### The mean nearest-neighbour distance of Bi2Te2Se (single layer) as a function of biaxial strain in its plane

To establish the biaxial strain in its plane that gives Bi2Te2Se (single layer) a mean nearest-neighbour distance of 3.064 Å, within 0.001 Å, a series of r2SCAN calculations is run in VASP. Calculations are available only at -0.75, 0, +0.75 and +1.5 %.

Initially, a run is made at +1.5 %. It returns 3.073 Å. So far the result is too high. It is known that stretching a crystal usually moves its atoms apart. The search therefore moves to 0 %, and the result there is 3.060 Å. A linear estimate from the last two runs places the target at about +0.46 %. The run is made at +0.75 %, the nearest available setting, and gives 3.066 Å. No available setting meets the target. The results for the adjacent settings 0 % and +0.75 % bracket 3.064 Å, yet both fall outside the tolerance. The nearest result is that of +0.75 %, namely 3.066 Å, and a straight line between the two results reaches the target at roughly +0.50 %.